Calculations with LDA in SIESTA 5.4.2 are used to find out at which biaxial strain in the (0001) plane the density of WN (WC type) equals 16.80 g/cm³, within 0.02 g/cm³. Only the following settings are available for runs: -2.25, -1.5, -0.75 and 0 %.

A first calculation at 0 % yields 16.50 g/cm³.

Because stretching a crystal usually lowers its density, a result that is too low points toward -1.5 %. Running at -1.5 %, we obtain 16.79 g/cm³. The value falls within the tolerance, so no further runs are needed. In all, the search took two runs.